For W3Mo (P2/m), the uniaxial stress is to reach 2.482 GPa, within 0.600 GPa. The strain along [100] under uniaxial stress needed for this is found with LDA calculations in SIESTA 5.4.2. Runs are available only at -1.5, -0.75, +0.75 and +1.5 %.

The search starts at -0.75 %. This gives -2.800 GPa. The result so far is too low. Since more stretching needs more tensile stress, the next setting is +0.75 %. It gives 2.724 GPa. This meets the target of 2.482 GPa within the tolerance. The search is complete.